A screen of crystals of space group Cmmm for a chosen formation energy

This search looks among 11 crystals of space group Cmmm for one whose formation energy equals −0.44 eV/atom, within 0.09 eV/atom. Candidates are calculated one after the other with PBEsol in the unnamed code.

The following table gives the volume per atom of the candidates, as obtained in earlier calculations.

```
candidate     volume per atom (Å³)
Pd2Pt3Si3Ge2                  14.7
GaMoO4                        10.4
Al2In2SbAs2P                  21.1
LuGaB4                         9.9
AgW3                          15.9
WMo2O9                        14.9
CrIn2TeO8                     11.7
TaMo3                         15.8
TiAl2                         15.6
WSiO4                          9.3
NbVO4                         10.8
```

For crystals of space group Cmmm, earlier results indicate that the formation energy is mostly higher where the volume per atom is larger. The search uses this to decide which candidate to try. Starting with WMo2O9, the calculated formation energy is −1.99 eV/atom. To bring the value up, the next candidate should have a larger volume per atom. The choice is Al2In2SbAs2P, at 21.1 Å³, which gives −0.05 eV/atom. The result is above the target. The search therefore moves to a crystal with a smaller volume per atom, TaMo3 (15.8 Å³), which gives −0.07 eV/atom. To bring the value down, the next candidate should have a smaller volume per atom. The choice is TiAl2, at 15.6 Å³, which gives −0.44 eV/atom. This crystal is the one that was looked for, so the search ends here.